### Search over thickness of a film with (11-20) faces for a target mean nearest-neighbour distance of BN (wurtzite)

The aim was to find the thickness of a film with (11-20) faces at which the mean nearest-neighbour distance of BN (wurtzite) reached 1.4619 Å, within 0.0010 Å. This was determined by calculations with PET-OMat-S in UPET. The calculations were restricted to 3.8, 5.1, 6.4 and 7.7 Å, and no other settings were available.

A first calculation was carried out at 6.4 Å and gave 1.4957 Å. Being too high, the result called for a second run, since one run alone did not indicate the direction. At 7.7 Å, the value was 1.4990 Å. Since the previous step moved away from the target, the setting was changed to 5.1 Å, on the opposite side. The result was 1.4650 Å. Continuing in the same direction, the next calculation was carried out at 3.8 Å and gave 1.4616 Å. This value satisfied the tolerance set for the target, and the search finished after four runs in total.